Screening of crystals that contain lithium for longitudinal speed of sound

The task is to identify which of 10 crystals that contain lithium has a longitudinal speed of sound of 3.990 km/s, within 0.100 km/s. The longitudinal speed of sound is calculated for one candidate at a time with LDA in SIESTA 5.4.2.

The table below lists the mean nearest-neighbour distance of each candidate, as known from earlier calculations.

```
candidate	mean nearest-neighbour distance (Å)
LiAlAu2 (Heusler)	2.66
NaLi5Bi2 (P3m1)	2.78
Li2TaNbO6 (R3)	1.92
LiAl2AgSe4 (I-4)	2.43
Li3In (Fm-3m)	2.80
CsLiSe (P4/nmm)	2.91
LiPb (CsCl type)	3.01
LiAgPbN2 (P-4m2)	2.26
BaLi2S2 (P-3m1)	2.55
LiAgGeN2 (P-4m2)	2.01
```

Among crystals that contain lithium, a larger mean nearest-neighbour distance has in earlier results mostly gone with a lower longitudinal speed of sound. The choice of candidates is guided accordingly.

The first candidate is BaLi2S2, whose longitudinal speed of sound comes out as 4.991 km/s. With the result too high, a candidate with a larger mean nearest-neighbour distance is selected, namely CsLiSe at 2.91 Å. It yields 3.134 km/s. The linear estimate based on the last two results corresponds to a mean nearest-neighbour distance of approximately 2.74 Å. The next candidate is therefore NaLi5Bi2, with 2.78 Å, which gives 3.398 km/s. With the result too low, a candidate with a smaller mean nearest-neighbour distance is selected, namely LiAlAu2 at 2.66 Å. It yields 3.924 km/s. The search is therefore complete, with this crystal as the result after four runs.